### Among crystals of three elements, a crystal with the right effective electron mass

This search aims to find which of 12 crystals of three elements reaches an effective electron mass of 0.755 mₑ, to within 0.060 mₑ. The calculations use LDA in Quantum ESPRESSO, one crystal after another. The geometry of each crystal came from an earlier relaxation with PBEsol, a method other than the one used for the values here. What earlier calculations tell us about the band gap of the candidates is summarised in this table.

| candidate | structure | band gap (eV) |
|---|---|---|
| CdSe2O5 | C2/c | 2.96 |
| AlGa2N3 | Imm2 | 2.49 |
| YNbO4 | P2/c | 3.37 |
| Rb3Ca2Cl7 | I4/mmm | 4.61 |
| MgSe2O5 | C2/c | 3.25 |
| Sc2GaN3 | P-3m1 | 0.69 |
| MgBe2N2 | P-3m1 | 4.07 |
| Ca2AsCl | P3m1 | 1.55 |
| Zn2SeS | P-4m2 | 1.42 |
| TiSi2N4 | R3m | 1.54 |
| Sc2AlN3 | C2/m | 0.30 |
| Al5SbAs4 | R3m | 0.54 |

Among crystals of three elements, the band gap and the effective electron mass tend to rise together in earlier results, so a larger band gap points to a larger effective electron mass. This helps decide where to look.

1. To start with, Sc2AlN3 is calculated and gives 0.273 mₑ.
2. The value lies below the target. A larger band gap is needed, and TiSi2N4, with 1.54 eV, gives 0.771 mₑ.

This result is close enough to the target of 0.755 mₑ, which makes this crystal the one sought.